Which of 15 crystals of space group C222_1 has a formation energy of -2.298 eV/atom, within 0.100 eV/atom? We calculate the formation energy for one candidate at a time with SevenNet-0 in SevenNet.

Below we list the mean atomic mass, which is already available for all candidates.

```
candidate  mean atomic mass (u)
GeO2                      34.88
SnSiO4                    35.13
Y3TaO7                    50.88
AlGaIn3P5                 59.60
Na2ZnGeO4                 31.00
SiGeO4                    27.45
HfSiO4                    45.10
AlPO4                     20.33
In3As2P                   87.55
Ba2Si3Ge                  71.92
TiSiO4                    23.32
SiO2                      20.03
AlGa2As3                  65.20
SnO2                      50.24
TiO2                      26.62
```

Earlier results for crystals of space group C222_1 show that those with a higher mean atomic mass mostly have a higher formation energy, which helps guide the choice here.

Our first calculation, for Ba2Si3Ge, yields -0.435 eV/atom. Too high, so a lower mean atomic mass is called for. The next choice is SnSiO4, at 35.13 u, and it yields -2.093 eV/atom. A linear estimate through the two most recent results gives a mean atomic mass of about 30.58 u. Of the candidates still available, Na2ZnGeO4 lies nearest at 31.00 u, and its result is -1.753 eV/atom. Here the trend fails: Na2ZnGeO4 lands further from the target, so factors other than the mean atomic mass must play a part. The search goes on. With the result above the target, we try AlPO4, whose mean atomic mass of 20.33 u is lower. Its result is -2.703 eV/atom. A linear estimate from the last two results points to a mean atomic mass near 24.88 u. The nearest remaining candidate is TiSiO4, at 23.32 u, which yields -2.943 eV/atom. Against the rule of thumb, the result for TiSiO4 moved away from the target, so the mean atomic mass is clearly not all that counts. The search continues. With the result below the target, we try SiGeO4, whose mean atomic mass of 27.45 u is higher. Its result is -2.240 eV/atom. That meets the target: SiGeO4 gives -2.240 eV/atom, after six runs in total.